Choice of share of N replaced by O for a required lattice parameter a in AlB2PN2 (Cm)

Task: find the share of N replaced by O at which the lattice parameter a of AlB2PN2 (Cm) reaches 10.730 Å, within 0.006 Å. Calculations use PBE+D3(BJ) in the unnamed code. The run grid is fixed at 0, 5, 8.33 and 12.5 %. Points between these settings cannot be run.

Start at 5 %. Result: 10.787 Å. Above target. We try 8.33 % to learn which way to move. It gives 10.758 Å. A straight line through the last two runs reaches the target at about 11.5 %. The nearest available setting is 12.5 %. It gives 10.727 Å. The target was 10.730 Å. This result is within the tolerance, so the search stops.

For reference, each run is listed below in sequence.

```
share replaced (%),a (Å)
5,10.787
8.33,10.758
12.5,10.727
```